At which strain along [001] under uniaxial stress does the volume per atom of NiCu3Ag2Sn2 (Pm) come to 15.854 Å³, within 0.007 Å³? The question is addressed by calculations with MACE-MPA-0, carried out in MACE. Runs can be carried out at 0, +1, +2 and +3 %, and at no other settings.

A first calculation is made at 0 % and gives 15.813 Å³. As the result is too low and stretching a crystal usually gives it more volume, the search moves to +2 %. That run gives 15.904 Å³. A straight line through the last two runs reaches the target at about +0.9 %. The nearest available setting is +1 %, which gives 15.859 Å³. Since the target of 15.854 Å³ is met within the tolerance, the search stops here.